### A wanted band gap among crystals that contain magnesium

Which of 10 crystals that contain magnesium has a band gap of 8.3 eV, within 0.3 eV? We calculate the band gap with evGW0@r2SCAN in VASP 6.6.1, one candidate at a time. The geometries are those relaxed beforehand with r2SCAN. The mean atomic mass of every candidate is already known:

| candidate | structure | mean atomic mass (u) |
|---|---|---|
| MgO | rock salt | 20.2 |
| Na2Mg2SbP | P4mm | 41.2 |
| Mg2Ge | antifluorite | 40.4 |
| MgZn3Se4 | P3m1 | 67.0 |
| MgTe | rock salt | 76.0 |
| MgS | P4_2/mnm | 28.2 |
| Mg2TeSe | P4/mmm | 63.8 |
| Mg4Te3Se | Pm-3m | 69.9 |
| Mg2Al3GaO8 | Cm | 23.4 |
| Mg8Si3Ge | Pm-3m | 29.3 |

In crystals that contain magnesium, a higher mean atomic mass usually comes with a smaller band gap, according to earlier results. The search relies on this.

The candidate MgS goes first and gives 5.5 eV. Since the value is too low, we choose MgO, whose mean atomic mass is lower at 20.2 u. Its result is 8.2 eV. The result matches the target of 8.3 eV within the tolerance. This is the crystal the search looks for.